Which of 10 nitrogen-doped crystals that contain oxygen has a maximum gap near the Fermi level of 0.927 eV, within 0.100 eV? The maximum gap near the Fermi level is calculated with PBE in VASP 6.6.1, one candidate at a time. Earlier calculations give the change in volume per atom of all candidates. They are collected in the following table.

```
candidate  crystal structure                                                               defect  change in volume (%)
MgSn2PbO6                 R3                                            N-doped, cell of 30 atoms                -0.168
TaNbAl2O8                 Cm                                            N-doped, cell of 36 atoms                 0.597
ZnCr2O4             I4_1/amd                                            N-doped, cell of 28 atoms                -0.351
Al2CuAgO4              P-6m2                                            N-doped, cell of 32 atoms                 0.409
ScTa2AlO8               Imm2                                            N-doped, cell of 36 atoms                 0.533
MgO                   I4/mmm   N-doped, −1.2% biaxial strain in the (001) plane, cell of 32 atoms                 0.674
Al2O3                   R-3c                                            N-doped, cell of 40 atoms                 0.652
MgZnW2O8                  P2                                            N-doped, cell of 24 atoms                 0.894
MgZn2CdO4               P3m1                                            N-doped, cell of 32 atoms                -0.110
YAuO2               P6_3/mmc  N-doped, −1.5% biaxial strain in the (0001) plane, cell of 32 atoms                 0.113
```

Earlier results for nitrogen-doped crystals that contain oxygen show that those with a larger change in volume per atom mostly have a larger maximum gap near the Fermi level. This trend, which holds for nitrogen-doped crystals that contain oxygen, was used to guide the choice.

1. The search begins with N-doped Al2O3, which gives 4.200 eV.
2. Too high. Next is N-doped MgSn2PbO6, whose change in volume per atom is smaller (-0.168 %). Result: 1.149 eV.
3. Since the result is too high, N-doped ZnCr2O4 follows, its change in volume per atom being smaller at -0.351 %. It gives 0.957 eV.

This result meets the target of 0.927 eV, so the crystal sought has been found, after three runs.